We search for the biaxial strain in the (001) plane that brings the volume per atom of Cd4Te2SeS (Pm) to 31.662 Å³, with a tolerance of 0.080 Å³. Each run uses PET-OMat-S in UPET 0.3.1. The choice of settings is limited to -2.4, -1.2, 0, +1.2 and +2.4 %.

We start at 0 % and obtain 32.038 Å³.
So far the result is too high. We know that stretching a crystal usually gives it more volume. This points to -2.4 % as the next setting, which gives 31.272 Å³.
The linear estimate from the last two runs is about -1.2 %. We use the closest setting, -1.2 %, and get 31.656 Å³.
This meets the target of 31.662 Å³ within the tolerance, and the search stops.